Goal: find which of 10 crystals that contain ruthenium has an elastic constant C12 of 247.2 GPa, within 5.0 GPa. Candidates are calculated one at a time with r2SCAN in GPAW 26.7.0. The table lists the formation energy of each candidate as obtained in earlier calculations.

```
candidate             formation energy (eV/atom)
HfRu (CsCl type)                          −0.870
Al2Ru (antifluorite)                      −0.362
VRu (CsCl type)                           −0.265
AlRu (CsCl type)                          −0.710
Al2Ru (I4/mmm)                            −0.742
TaRu3 (Cu3Au type)                        −0.197
TiRu (CsCl type)                          −0.841
Ni3Ru (Cu3Au type)                         0.203
Pd3Ru (Cu3Au type)                         0.223
GaRu3 (Cu3Au type)                         0.134
```

In earlier results for crystals that contain ruthenium, the elastic constant C12 is mostly higher where the formation energy is higher. This is used to pick candidates. AlRu comes first and gives 159.5 GPa. The result is below the target, so the next candidate has a higher formation energy. GaRu3, at 0.134 eV/atom, gives 244.9 GPa. GaRu3 gives 244.9 GPa, which meets the target of 247.2 GPa. Total: two runs.